# The maximum zone-centre vibration frequency of ZnCu2GeTe4 (I-4) as a function of share of Te replaced by Se

The target is a maximum zone-centre vibration frequency of 256 cm⁻¹ for ZnCu2GeTe4 (I-4), within 2 cm⁻¹. We calculate with r2SCAN in the unnamed plane-wave code to locate the share of Te replaced by Se that gives it. Runs are available at 0, 25, 50, 75 and 100 % and at no other setting.

The search begins at 0 %, which gives 214 cm⁻¹. The opening run at the edge of the range returns a value below the target. That leaves settings on one side only, and 25 % comes next, with a result of 226 cm⁻¹. The change points the right way but falls short. We go on to 50 % and obtain 238 cm⁻¹. The step helps but not enough. A run further on, at 75 %, returns 247 cm⁻¹. The last two runs define a straight line that hits the target at about 100 %. We calculate at the nearest available setting, 100 %, which gives 256 cm⁻¹. With this the search reaches 256 cm⁻¹ within the tolerance and stops.